### Adjustment of pressure to set the density of ScGe3BiTe6 (R3m)

Question: at which pressure does the density of ScGe3BiTe6 (R3m) reach 6.67 g/cm³, within 0.04 g/cm³? The answer is obtained from r2SCAN+rVV10 calculations in VASP. Calculations are available only at 0, 2, 4 and 6 GPa.

The search begins at 0 GPa with a result of 6.30 g/cm³. The result is too low. The next setting, 4 GPa, was taken on the side indicated by the fact that pressure raises the density. It gave 6.92 g/cm³.

A straight line through the last two runs reaches the target at about 2.4 GPa. The nearest available setting is 2 GPa, which gives 6.65 g/cm³. The deviation from the target 6.67 g/cm³ is within the tolerance, so the search stops here.